At which biaxial strain in the (0001) plane does the density of MgZn4O5 (R3m) reach 5.087 g/cm³, within 0.010 g/cm³? We answer this with rigid-ion Morse calculations in LAMMPS. The available settings are -1.5, 0, +1.5 and +3 %. Runs at any other setting are not possible.

The first setting is -1.5 %. It gives 5.263 g/cm³.

From physics we know that stretching a crystal usually lowers its density. The current value is too high, so we move to +1.5 %. The result is 5.086 g/cm³.

This meets the target. The search is over after two runs.

An interpolation between the runs puts exactly 5.087 g/cm³ at about +1.48 %.